### Search over biaxial strain in the (111) plane for a given density of Hf3TiN4 (Pm-3m)

For Hf3TiN4 (Pm-3m), we look for the biaxial strain in the (111) plane at which the density equals 11.877 g/cm³ within a tolerance of 0.020 g/cm³. The answer is found by running PBEsol calculations in VASP 6.6.1 at several settings. The settings available for runs are -1, 0, +1 and +2 %, and each run uses exactly one of them.

A first calculation at -1 % returns 12.304 g/cm³. The result up to here was too high. Given that stretching a crystal usually lowers its density, the appropriate next setting was +1 %, and it gave 12.031 g/cm³.

A straight line through the last two runs reaches the target at about +2.1 %. The nearest available setting is +2 %, and the run there gives 11.891 g/cm³. That result lies close enough to the target of 11.877 g/cm³, and no further runs were needed.